What biaxial strain in the (001) plane brings the density of K2Te (antifluorite) to 2.58 g/cm³, within 0.01 g/cm³? This was settled by calculations with PBEsol, using Quantum ESPRESSO. Only -2, -1, 0, +1 and +2 % are available as settings for these runs.

At 0 %, the first run gave 2.61 g/cm³. So far the value is too high. The next setting, +2 %, was picked on the side indicated by the fact that stretching a crystal usually lowers its density, and it gave 2.55 g/cm³. A straight line through the last two results gives about +1.0 % for the target. The nearest available setting is +1 %, which gave 2.58 g/cm³. With this result the target of 2.58 g/cm³ is reached within the tolerance, and the search was ended after three runs.